The problem is to find which of 13 crystals that contain chlorine has an elastic constant C12 of 28.3 GPa, within 2.0 GPa. The elastic constant C12 is calculated with PBE+D3(BJ) in SIESTA, for one candidate at a time.

Earlier calculations provide the formation energy for every candidate. These values are collected below.

| candidate | formation energy (eV/atom) |
|---|---|
| RbLaCl4 (R-3m) | -2.552 |
| Ba2NaClO6 (Fm-3m) | -1.559 |
| KCl (rock salt) | -2.288 |
| Rb3BrCl2 (P-6m2) | -2.179 |
| LiAgCl2 (R-3m) | -1.317 |
| Cs3BrCl2 (P-6m2) | -2.259 |
| Mg2BiCl (R3m) | -0.627 |
| Cs2CdCl2F2 (I4/mmm) | -2.270 |
| KPb2PCl2 (P-6m2) | -1.077 |
| Mg2AsCl (R3m) | -0.846 |
| Mg2PCl (R3m) | -0.871 |
| Cs2CdCl4 (I4/mmm) | -1.969 |
| Mg2AsCl (P3m1) | -1.139 |

The choice is guided by a tendency seen in earlier results for crystals that contain chlorine: a higher formation energy mostly goes with a higher elastic constant C12. We begin with Cs2CdCl4, for which the calculation gives 8.9 GPa. The result falls short of the target. We therefore turn to KPb2PCl2, whose formation energy is higher at -1.077 eV/atom, and obtain 27.4 GPa. The result matches the target of 28.3 GPa within the tolerance, so this is the crystal we were looking for.